# Dependence of the lattice parameter a of NbMnP2 (P-3m1) on pressure

We determine the pressure at which the lattice parameter a of NbMnP2 (P-3m1) reaches 3.2326 Å, within 0.0020 Å, using AM05 calculations in VASP 6.6.1. Calculations are available only at 0, 1.5, 3 and 4.5 GPa.

The first run, at 0 GPa, gives 3.2447 Å. The value so far is too high. Since pressure usually shortens the lattice parameters, the next run used 3 GPa, which gave 3.2199 Å.

A straight line through the two most recent points meets the target near 1.5 GPa. The run at 1.5 GPa, the nearest possible setting, yields 3.2319 Å. The target of 3.2326 Å is thus met within the tolerance, and the search stops here.